Screening crystals that contain chromium by maximum atomic spin moment

Task: which of 11 crystals that contain chromium has a maximum atomic spin moment of 1.474 μB, within 0.090 μB? We calculate the maximum atomic spin moment with PBE in GPAW, one candidate at a time.

Here is the volume per atom for each candidate, taken from earlier calculations.

| candidate | volume per atom (Å³) |
|---|---|
| Nb2CrFe (P4/mmm) | 14.6 |
| NaCrTeS4 (P2/m) | 23.8 |
| TiCrO4 (Cmmm) | 10.2 |
| Cr2TeSe (P-3m1) | 21.1 |
| TiCrO3 (R32) | 10.2 |
| Cr2CuS4 (C2/m) | 15.4 |
| CrH2 (I4/mmm) | 5.9 |
| NaCrP2S7 (C2) | 25.0 |
| ZrCrS2 (Pmm2) | 16.0 |
| HfCrF6 (Fm-3m) | 17.5 |
| VCr4CuS8 (F-43m) | 17.7 |

For crystals that contain chromium, earlier results show that a larger volume per atom mostly goes with a larger maximum atomic spin moment. We use this to pick the next candidate.

The first candidate is ZrCrS2. The calculation gives 2.365 μB. The result is too high, so we go to a smaller volume per atom. The next candidate is TiCrO4 (volume per atom 10.2 Å³). We get 1.989 μB. Too high. We move to a smaller volume per atom and choose CrH2, whose volume per atom is 5.9 Å³. The result is 1.459 μB. This matches the target of 1.474 μB. The search ends here.